The task is to find one of 14 crystals of four elements whose minimum direct gap is 2.23 eV, within 0.10 eV. The minimum direct gap is obtained from calculations with N12-SX in VASP, made for a single candidate at a time. The crystal structures used here had been relaxed beforehand with r2SCAN.

The mean atomic mass is already known for every candidate and is listed in the table below.

| candidate | structure | mean atomic mass (u) |
|---|---|---|
| AlIn2AsP2 | Cm | 65.58 |
| GaIn2AsP2 | Cm | 72.71 |
| AlGaCu2S4 | I-42m | 44.00 |
| Zn2SiSnO6 | R3 | 37.35 |
| In2BAsP2 | Cm | 62.89 |
| CaAlBiO | P6_3mc | 73.01 |
| CaAlSbO | P6_3mc | 51.20 |
| TaNbIn2O8 | P2 | 52.62 |
| GaTlCu2S4 | I-42m | 66.18 |
| ScGaCu2S4 | I-42m | 46.25 |
| CaAlAsO | P6_3mc | 39.50 |
| GaCu2BS4 | I-42m | 41.98 |
| BeAg2SnSe4 | I-4 | 82.42 |
| CaAlPO | P6_3mc | 28.51 |

Earlier results for crystals of four elements show that those with a higher mean atomic mass mostly have a smaller minimum direct gap. This guides the choice among the candidates. The search starts with BeAg2SnSe4, and the result is 1.37 eV. The value is below the target, and the next candidate is therefore GaIn2AsP2, whose mean atomic mass of 72.71 u is lower. Its result is 1.35 eV. That GaIn2AsP2 moves the result away from the target runs against the rule of thumb and indicates that more than the mean atomic mass is involved. The search continues from here. To raise the result, a crystal with a lower mean atomic mass is chosen, namely In2BAsP2 at 62.89 u, and it yields 1.05 eV. Contrary to the rule of thumb, In2BAsP2 takes the result further from the target, which shows that the mean atomic mass is not the only factor at work. We continue the search all the same. Being too low, this points towards a lower mean atomic mass. The candidate CaAlSbO, with a mean atomic mass of 51.20 u, gives 2.18 eV. The value lies within the tolerance, so this is the crystal the search was meant to find.